## MoSe2 (P6_3/mmc): biaxial strain in the (0001) plane required for a target mean nearest-neighbour distance

At which biaxial strain in the (0001) plane does the mean nearest-neighbour distance of MoSe2 (P6_3/mmc) come to 2.549 Å, within 0.002 Å? This is determined with MACE-MPA-0+D3(BJ) in MACE. Computations were restricted to -3, -1.5, 0, +1.5 and +3 %.

The calculation at 0 % comes first and gives 2.534 Å. The current value is too low, and stretching a crystal usually moves its atoms apart. Accordingly, +3 % is tried next and yields 2.553 Å.

Between 0 % and +3 % the result must pass the target, so we run at +1.5 % in between, obtaining 2.543 Å. Between the neighbouring settings +1.5 % and +3 % the result passes the target of 2.549 Å, yet neither run is within tolerance. The nearest result is 2.553 Å, from +3 %. Interpolating linearly gives about +2.4 % for the target.

The table below gives every run in chronological order.

```
strain (%),mean nearest-neighbour distance (Å)
0,2.534
3,2.553
1.5,2.543
```